The aim is to find the biaxial strain in the (001) plane at which the effective hole mass of Al2GaInO6 (Cm) reaches 1.114 mₑ, within 0.008 mₑ. This is determined by calculations with LDA in VASP. No settings other than -1, -0.5, 0, +0.5 and +1 % are accessible to calculation.

Starting at 0 %, the calculation gives 1.029 mₑ. The result falls short of the target, but one run does not indicate the direction of change. A second run at -0.5 % gives 1.081 mₑ. A linear estimate from the last two runs places the target near -0.82 %. The closest available setting is -1 %, which gives 1.119 mₑ. As this is within the tolerance of the target value, no further runs were made. The search required three runs.

The following table gives all runs in order of execution.

```
strain (%)  hole mass (mₑ)
0                    1.029
-0.5                 1.081
-1                   1.119
```